Finding a wanted maximum zone-centre phonon frequency without LO shift among crystals of space group R-3m

The search covers 9 crystals of space group R-3m, with the goal of a maximum zone-centre phonon frequency without LO shift of 371.5 cm⁻¹ to within 20.0 cm⁻¹. Candidates are calculated one by one with PET-MAD-S 1.6 as implemented in UPET. From earlier calculations, the bulk modulus is known for every candidate. The values are shown below.

```
candidate  bulk modulus (GPa)
Y4GaSb                   54.0
KSn2As2                  36.5
ZrTaSi2                 139.0
YSc4N5                  181.4
Hf2Nb3N5                231.4
ZrMoN2                  248.1
ScZrN2                  211.9
CaGa2Sb2                 46.2
Ti3PtS8                  50.1
```

Earlier results for crystals of space group R-3m indicate that the bulk modulus and the maximum zone-centre phonon frequency without LO shift mostly rise together. Candidates with a higher bulk modulus are therefore expected to have a higher maximum zone-centre phonon frequency without LO shift.

For the first candidate, KSn2As2, the calculated maximum zone-centre phonon frequency without LO shift is 203.1 cm⁻¹. The value falls short of the target. The next choice is ZrTaSi2, which has a higher bulk modulus of 139.0 GPa, and the calculation gives 375.3 cm⁻¹. This crystal meets the target of 371.5 cm⁻¹ within the tolerance, and the search ends after two runs.